The maximum zone-centre phonon frequency without LO shift of 10 elemental crystals is calculated one candidate after another with r2SCAN+D3(BJ) in GPAW, until one is within 20.0 cm⁻¹ of 300.5 cm⁻¹.

The following table gives the mean nearest-neighbour distance of every candidate. These values come from earlier calculations.

```
candidate  structure  mean nearest-neighbour distance (Å)
Se            P3_121                                 2.39
Cd               hcp                                 2.96
Sn           diamond                                 2.83
S             P3_221                                 2.07
As              R-3m                                 2.51
S             P3_121                                 2.07
Tl               hcp                                 3.38
C            diamond                                 1.54
Te            P3_121                                 2.84
Ge           diamond                                 2.45
```

Earlier results for elemental crystals show that those with a larger mean nearest-neighbour distance mostly have a lower maximum zone-centre phonon frequency without LO shift. This was used to guide the choice.

The first candidate is Te, with a maximum zone-centre phonon frequency without LO shift of 137.4 cm⁻¹.

The value is below the target, and Ge, with a smaller mean nearest-neighbour distance of 2.45 Å, is tried next. It gives 303.2 cm⁻¹.

This crystal is therefore the one that was looked for.